One at a time, candidates from 14 crystals of two elements are calculated with AM05 in SIESTA until one shows a mean nearest-neighbour distance of 2.5859 Å, within 0.0400 Å.

The following table gives the known mean atomic mass of every candidate.

| candidate | mean atomic mass (u) |
|---|---|
| PtTe2 (CdI2 type) | 150 |
| TaAg (Cmmm) | 144 |
| TiCo (WC type) | 53 |
| ZrHf (WC type) | 135 |
| MnBi (NiAs type) | 132 |
| YCu (CsCl type) | 76 |
| Nb5As4 (I4/m) | 85 |
| CuH (rock salt) | 32 |
| CuRh (P4/mmm) | 83 |
| Zr3Ag (Cu3Au type) | 95 |
| TiCu (P4/nmm) | 56 |
| NiO (R-3m) | 37 |
| HfAu (CsCl type) | 188 |
| PbTe (NiAs type) | 167 |

For crystals of two elements, previous results indicate that the mean nearest-neighbour distance is mostly larger where the mean atomic mass is higher. The search uses this to select candidates. HfAu is taken first, with a result of 2.9033 Å. The result is too high. The next candidate therefore has a lower mean atomic mass: TaAg, at 144 u, which gives 2.7236 Å. A straight line through the last two results suggests a mean atomic mass near 110 u. Zr3Ag, at 95 u, is the nearest remaining candidate and yields 3.0784 Å. With Zr3Ag, the value moved away from the target instead of toward it. Evidently the mean atomic mass is not the only factor, and the search goes on. Since the value is too high, CuH is chosen next for its lower mean atomic mass of 32 u. It yields 1.9088 Å. By a linear estimate, a mean atomic mass of about 68 u should meet the target. Among the remaining crystals, YCu lies nearest with 76 u. Its result is 2.9493 Å. A straight line through the last two results puts the target at a mean atomic mass of about 61 u. Among the crystals left, TiCu comes nearest, with 56 u, and it gives 2.5617 Å. This meets the target: TiCu gives 2.5617 Å, close enough to 2.5859 Å.